Screening sheets that contain arsenic for a target ionisation energy

Which of 10 sheets that contain arsenic has an ionisation energy of 6.4 eV, within 0.1 eV? The ionisation energy is calculated with HSE06@PBE in GPAW 26.7.0, one candidate at a time. Structural relaxation preceded these calculations and was carried out with r2SCAN+D3(BJ). Previously calculated values of band gap are as follows.

```
candidate          form  band gap (eV)
SbAsO4         2 layers            4.8
As2S3          2 layers            3.0
As2Se3         2 layers            1.2
As2O3          3 layers            4.8
GeAsSe         3 layers            2.5
As2Te3     single layer            0.9
AsPTe3         2 layers            0.7
GeAs           2 layers            1.5
B2AsN          2 layers            2.5
AsPO4          2 layers            6.1
```

In earlier results for sheets that contain arsenic, the ionisation energy is mostly higher when the band gap is larger. This relation is used to select the next candidate.

1. The search starts with SbAsO4, which gives 7.3 eV.
2. The value lies above the target, so As2S3, whose band gap is smaller at 3.0 eV, is calculated next. It gives 6.4 eV.

This lies inside the tolerance, which identifies this crystal as the one sought.